## Screening crystals of space group R-3m that contain nitrogen by Young's modulus

Using SevenNet-l3i5 in SevenNet 0.13.0, we calculate the Young's modulus of 13 crystals of space group R-3m that contain nitrogen one at a time until one comes to 319.6 GPa, within 10.0 GPa. For each candidate, the formation energy is available from previous calculations and is listed below.

```
candidate	formation energy (eV/atom)
Y4AlN5	-1.4908
Zr3Hf2CN4	-1.6159
Hf5SiN8	-1.4629
InCu2N	0.5491
ZrCr3N4	-0.7207
InCd2N	0.3885
MgZn3Si4N8	-0.4991
Hf2SiGe3N8	-0.5299
Al4InN5	-0.8480
Zr4NbN5	-1.5557
ZrHf3N4	-1.7797
AlGa4N5	-0.2426
NbCrN2	-0.5224
```

Earlier results for crystals of space group R-3m that contain nitrogen show that those with a higher formation energy mostly have a lower Young's modulus, and we use this to guide the choice.

We start with Y4AlN5, which gives 197.9 GPa.

Too low, so we move to a lower formation energy and try ZrHf3N4 (-1.7797 eV/atom). Its result is 314.7 GPa.

Its value matches the target of 319.6 GPa within the tolerance, so this is the crystal the search was meant to find.